Matching a target work function among films that contain tin

The question is which of 12 films that contain tin has a work function of 3.7 eV, within 0.1 eV. To answer it, the work function is calculated with PBEsol in the unnamed plane-wave code, one candidate after the other.

Below, the mean nearest-neighbour distance of each candidate is given as found in earlier calculations.

| candidate | crystal structure | film | mean nearest-neighbour distance (Å) |
|---|---|---|---|
| SnSb2Te2S2(10-11) | R-3m | 10.6 Å | 2.70 |
| CuSn4(110) | Ccce | 8.3 Å | 2.65 |
| AuSnSb(001) | P2_13 | 13.3 Å | 2.69 |
| IrSnSe(010) | P2_1/c | 9.5 Å | 2.47 |
| PtSn4(110) | Ccce | 8.4 Å | 2.69 |
| YSn3(111) | Cu3Au type | 13.4 Å | 3.14 |
| Cu2SnTe3(010) | Imm2 | 19.3 Å | 2.56 |
| Cu3Sn(0001) | P6_3/mmc | 6.4 Å | 2.61 |
| AuGe2Sn2(010) | – | 12 Å, Ge at the surface | 2.74 |
| SnBi(001) | Cmce | 9.7 Å | 3.08 |
| SnPb3(0001) | P6_3/mmc | 14.1 Å | 3.28 |
| NiPdSn4(101) | P4/mmm | 3.7 Å | 2.65 |

Earlier results for films that contain tin show that those with a larger mean nearest-neighbour distance mostly have a smaller work function. This guides the choice of candidates.

The search begins with AuGe2Sn2(010). Its work function is 4.3 eV. This is too high, so a crystal with a larger mean nearest-neighbour distance is tried next: YSn3(111), whose mean nearest-neighbour distance is 3.14 Å. It gives 4.0 eV. Too high. A larger mean nearest-neighbour distance should help, so SnPb3(0001) (3.28 Å) comes next and yields 3.8 eV. This is the crystal that was sought, and no further candidates need to be checked.